# Finding the shear strain between [010] and [100] at which Ti2CdSi (Pmmm) reaches a set mean nearest-neighbour distance

At which shear strain between [010] and [100] does the mean nearest-neighbour distance of Ti2CdSi (Pmmm) reach 2.7175 Å, within 0.0010 Å? PBEsol calculations in the unnamed code answer this. No setting other than 0, +1.8, +3.6 and +5.4 % can be run.

The first run, at 0 %, gives 2.7202 Å.

An extreme setting was tried first and returned a value above the target. The search continues on the one side left, with +3.6 %, which gives 2.7038 Å.

The target lies between the results at 0 % and +3.6 %, so the next run is at +1.8 %. It gives 2.7128 Å.

The search ends without a match. The neighbouring settings 0 % and +1.8 % give results on either side of 2.7175 Å, both outside the tolerance. 0 % comes closest, with 2.7202 Å. Linear interpolation puts the target at about +0.7 %.